# W2Se3S (P3m1): setting the minimum direct gap by way of the biaxial strain in the (0001) plane

Here the task is to find which biaxial strain in the (0001) plane gives W2Se3S (P3m1) a minimum direct gap of 1.12 eV, within 0.01 eV, and LDA calculations in Elk do the work. Before any of this, the structures had been relaxed with a different method, PBE+D3(BJ). Keep in mind, though, that runs are possible at -0.75, 0, +0.75 and +1.5 % and nowhere in between.

The first run is at 0 %, and it comes out at 1.30 eV. That's above the target. Since one run can't tell us the direction, we add a run at +0.75 %, which gives 1.21 eV. Drawing a straight line through the last two points puts the target near +1.50 %, so we go to +1.5 %, the closest available setting, and get 1.12 eV. This lands close enough to 1.12 eV, so we are done after three runs.